We wanted to find the pressure at which LaYO3 (P3m1) had a lattice parameter c of 5.46 Å, give or take 0.02 Å. For that we ran PBEsol in Quantum ESPRESSO. Only the settings 0, 5, 10 and 20 GPa are admissible for the calculations.

At 0 GPa, the starting point, the calculation gave 5.92 Å.

At this point the value was too high. We knew that pressure usually shortens the lattice parameters, so we moved to 5 GPa, which gave 5.79 Å.

Going by a straight line through the two latest results, the target sat at roughly 17.7 GPa. The closest setting on offer was 20 GPa, which came out at 5.47 Å.

So we had hit the target within the tolerance and stopped.